Take CaNb2O6 (P4_2/mnm). Which biaxial strain in the (001) plane gives it a density of 4.754 g/cm³, to within 0.010 g/cm³? We'll find out by running PBEsol in VASP 6.6.1. We can't pick any setting we like. We can run at -3.6, -2.4, -1.2 and 0 %, and only there.

First run: -2.4 %. Result: 4.910 g/cm³. So far the value is too high. We know that stretching a crystal usually lowers its density. So the next setting is -1.2 %. It gives 4.832 g/cm³.

The straight line through the last two results reaches the target near 0.0 %. So next is 0 %, the closest we have. That gives 4.753 g/cm³. That is within the tolerance. We stop here.